## Finding the biaxial strain in the (001) plane that gives ScCu2 (I4/mmm) the wanted Fermi velocity

The Fermi velocity of ScCu2 (I4/mmm) should come to 4.96 ×10⁵ m/s, within 0.01 ×10⁵ m/s. I searched for the biaxial strain in the (001) plane that does this, using PBE in GPAW 26.7.0. We can only run it at -1.6, -0.8, 0, +0.8 and +1.6 %.

The first run, at +0.8 %, gave 5.00 ×10⁵ m/s.

That is too high. One run doesn't tell which way to go, so I ran a second one at -0.8 %. It gave 4.91 ×10⁵ m/s.

A linear estimate from the last two runs puts the target near +0.09 %. I used 0 %, the closest setting available. The result was 4.96 ×10⁵ m/s.

This lies within the tolerance of the target. The search took three runs.